**Finding the shear strain between [001] and [110] that gives ZnAg (CsCl type) a chosen mean nearest-neighbour distance**

Wanted is the shear strain between [001] and [110] at which the mean nearest-neighbour distance of ZnAg (CsCl type) comes to 2.692 Å, give or take 0.001 Å. The answer comes from calculations with r2SCAN in VASP. Runs are possible only at 0, +0.75, +1.5 and +2.25 %.

The search begins at 0 %, which gives 2.721 Å. The first run used a setting at one end of the range. Its value was too high. Only settings on one side remain. The next run uses +1.5 %. It gives 2.702 Å. Joined by a straight line, the last two runs reach the target at about +2.29 %. So the next run is at +2.25 %, the nearest setting available. It gives 2.692 Å. This lies within the tolerance. The search ends after three runs.